Using PBEsol in CP2K, we vary the share of Bi replaced by Sb for LaBi (rock salt) until its volume per atom comes to 34.4 Å³, within 0.1 Å³. Runs are possible only at the following settings: 0, 25, 50, 75 and 100 %.

Starting at 25 %, we get 35.5 Å³. We are above the target and cannot yet tell which way to move, so we run at 75 %. The result is 34.7 Å³.

From the last two runs, a linear estimate places the target at about 94 %. At 100 %, the nearest available setting, we obtain 34.2 Å³. The search stops without a setting that hits 34.4 Å³ within the tolerance. The results for the neighbouring settings 75 % and 100 % bracket the target, and 100 % is the closer of the two, at 34.2 Å³. A linear estimate places the target at roughly 90 %.